The aim here is to find the pressure at which Ir (fcc) has a mean nearest-neighbour distance of 2.7044 Å, give or take 0.0005 Å, using calculations with MEAM in LAMMPS 22 Jul 2025. The choice is limited, as the calculations can be carried out only at 0, 1.5, 3 and 4.5 GPa.

A first calculation at 0 GPa comes out at 2.7153 Å.
So far the value is too high. Since pressure usually brings the atoms closer together, the next setting to try is 1.5 GPa, which gives 2.7117 Å.
On a straight line through the last two points, the target falls at about 4.5 GPa. The closest setting we can use is 4.5 GPa, and it yields 2.7047 Å.
That lies within the tolerance, and no further runs are needed.